Which of 11 sulfur-doped crystals has a substitution energy of 3.324 eV, within 0.100 eV? We calculate the substitution energy for one candidate at a time, with PBE in the unnamed plane-wave code. Earlier calculations have already provided the distance to the site's neighbours of every candidate:

| candidate | crystal structure | defect | mean distance to neighbours (Å) |
|---|---|---|---|
| Cu3SbSe4 | I-42m | S-doped, cell of 32 atoms | 2.353 |
| Hf2Ti4C3N3 | C2 | S-doped, cell of 36 atoms | 2.400 |
| Ge3N4 | Fd-3m | S-doped, cell of 28 atoms | 2.339 |
| Si3N4 | P31c | S-doped, cell of 28 atoms | 2.216 |
| Al2PN | C222 | S-doped, +0.8% biaxial strain in the (110) plane, cell of 32 atoms | 2.355 |
| Ti3NbAl2C2 | P3m1 | S-doped, cell of 32 atoms | 2.297 |
| Ga7Sb6As | R3m | S-doped, cell of 42 atoms | 2.557 |
| MgZnSi2N4 | P2_1 | S-doped, cell of 32 atoms | 2.220 |
| Zr6CN3 | R3 | S-doped, cell of 30 atoms | 2.476 |
| Hf3TiC2N2 | P4mm | S-doped, cell of 32 atoms | 2.477 |
| TaNbN2 | Imm2 | S-doped, cell of 32 atoms | 2.344 |

Earlier results for sulfur-doped crystals show that those with a larger distance to the site's neighbours mostly have a lower substitution energy. This guides the choice.

Starting with S-doped Al2PN, we obtain a substitution energy of -1.226 eV.

The value falls short, so we choose a smaller distance to the site's neighbours. S-doped Si3N4, with 2.216 Å, gives 4.873 eV.

A straight line through the last two results puts the target at a distance to the site's neighbours of about 2.251 Å. Of the remaining candidates, S-doped MgZnSi2N4 comes nearest (2.220 Å) and gives 3.323 eV.

That matches the target of 3.324 eV, so this crystal is the one sought. The search ends after three runs.